Screening crystals of three elements for a target elastic constant C33

Which of 10 crystals of three elements has an elastic constant C33 of 313.6 GPa, within 10.0 GPa? We calculate the elastic constant C33 one candidate at a time with PET-OMAD-S in UPET 0.3.1.

Previously calculated volumes per atom of the candidates are given below.

| candidate | structure | volume per atom (Å³) |
|---|---|---|
| NbIr6Mo | P-6m2 | 14.395 |
| CaPb2Bi2 | P-3m1 | 34.550 |
| AlGa2As3 | I-4m2 | 22.797 |
| Li7SbO6 | R3 | 9.253 |
| Hg5Te4Se | I4/mmm | 26.301 |
| Ga3AsP2 | I-4m2 | 20.936 |
| InMo3Te3 | P6_3/m | 24.693 |
| MoSiC2 | P-4m2 | 11.499 |
| InAlN2 | P4/nmm | 10.636 |
| MgCd2Te3 | P3m1 | 33.949 |

Earlier results for crystals of three elements show that a larger volume per atom mostly goes with a lower elastic constant C33, which guides the choice.

The calculation begins with CaPb2Bi2 and yields 44.9 GPa. This is too low, so a crystal with a smaller volume per atom follows: Ga3AsP2 (20.936 Å³), giving 110.9 GPa. Since the value lies below the target, we turn to InAlN2, whose volume per atom is smaller at 10.636 Å³. It gives 313.5 GPa. With this result, the crystal matching 313.6 GPa is found.